For Ni2Cu3AgSn2 (Amm2), the biaxial strain in the (010) plane is varied until the in-plane stress comes to 4.51 GPa, within 0.30 GPa. The calculations use PET-MAD-S 1.6 in UPET 0.3.1. Calculations are limited to -3, -1.5, +1.5 and +3 %.

A first calculation at −3 % yields −1.98 GPa. The result so far is too low, and more stretching needs more tensile stress. This points to −1.5 %. Result: −1.71 GPa. The last step went in the right direction but not far enough. The next run, at +1.5 %, goes further and gives 2.19 GPa. From the last two runs, a linear estimate gives roughly +3.3 %. The closest setting that can be used is +3 %. It yields 4.47 GPa. This matches the target within tolerance. Four runs in total.

For reference, the runs described so far, in the order they were made:

```
strain (%)  in-plane stress (GPa)
−3                          −1.98
−1.5                        −1.71
1.5                          2.19
3                            4.47
```